# Selecting from crystals that contain zinc by formation energy

Calculations with MACE-MPA-0 in MACE, one candidate at a time, look for a formation energy of −1.68 eV/atom within 0.07 eV/atom among 15 crystals that contain zinc. The mean nearest-neighbour distance of the candidates, from earlier calculations:

\begin{tabular}{lr}
\hline
candidate & mean nearest-neighbour distance (Å) \\
\hline
Zn2SnO4 (Pbam) & 1.981 \\
ZnPb3 (Fm-3m) & 3.348 \\
ZnCuPb2O4 (P4/mmm) & 2.052 \\
Mg2Zn3S5 (R3m) & 2.382 \\
ZnCdO2 (Pm) & 2.210 \\
Zn2AlCu5 (I4/mmm) & 2.599 \\
Zr2ZnNi2Ge (Amm2) & 2.598 \\
Zn2SeO (P3m1) & 2.154 \\
ZnBi2O6 (Pmn2\_1) & 2.116 \\
Ca8ZnCuO10 (R-3m) & 2.348 \\
Zn2Cu4GeSnSe8 (C2) & 2.448 \\
ZnFe3N (Pm-3m) & 2.042 \\
Li2ZnO2 (P2\_1/c) & 1.934 \\
Zn2Ag (P6\_3/mmc) & 2.653 \\
MgZnNiAu (P4/mmm) & 2.647 \\
\hline
\end{tabular}

Previous results for crystals that contain zinc mostly pair a larger mean nearest-neighbour distance with a higher formation energy, and candidates are chosen accordingly.

1. For Zn2SeO, the first candidate, formation energy is −0.95 eV/atom.
2. The result is too high, which points to a smaller mean nearest-neighbour distance. The next candidate is therefore Li2ZnO2, with a mean nearest-neighbour distance of 1.934 Å, and it gives −1.71 eV/atom.

This crystal is the one looked for, and the search ends here.